The question is at which share of Sr replaced by Ca the density of BaSr3Sb2O (I4mm) reaches 5.036 g/cm³. A tolerance of 0.030 g/cm³ is allowed. Calculations with PBEsol in VASP answer it. We can run the calculation at 0, 33.3, 66.7 and 100 %, and at no other setting.

The search begins at 66.7 %. This gives 4.626 g/cm³.

The result falls short of the target. We need a second point to see the trend. At 33.3 %, the value is 4.792 g/cm³.

This moved toward the target but did not reach it. The next setting is 0 %, beyond the last. It yields 5.035 g/cm³.

This is close enough. The search is complete after three runs.